This section describes how I searched for the biaxial strain in the (11-20) plane at which the volume per atom of Mo2Sn2Se7S (P3m1) equals 22.92 Å³ within 0.05 Å³, with calculations at the rev-vdW-DF2 level in VASP. Only -1.6, -0.8, 0, +0.8 and +1.6 % can be used as settings.

The first run, at 0 %, gives 22.61 Å³. The value so far is too low. Since stretching a crystal usually gives it more volume, I moved to +1.6 %, which gave 23.18 Å³. Drawing a straight line through the two most recent results puts the target at roughly +0.87 %. The nearest setting I can use is +0.8 %. It gives 22.90 Å³. This is within the tolerance of the target, so I stopped the search here.